Calculations with HSE06 in the unnamed code are used to find the share of Pb replaced by Cd at which PbS (rock salt) has a lattice parameter a of 5.45 Å, to within 0.03 Å. The choice is limited to 0, 16.7, 83.3 and 100 %, because runs were possible only at these settings.

A first run at 0 % results in 5.97 Å.

With the first run at the limit of the range and its value too high, only the settings on the far side were left to try. 83.3 % came next and gave 5.54 Å.

Going in the same direction, the next run is at 100 %, since the last step was not large enough. The result is 5.45 Å.

The result lies close enough to 5.45 Å to count as a match, and the search stopped here.

The table below lists all runs described above, in the order in which they were made.

```
share replaced (%)	a (Å)
0	5.97
83.3	5.54
100	5.45
```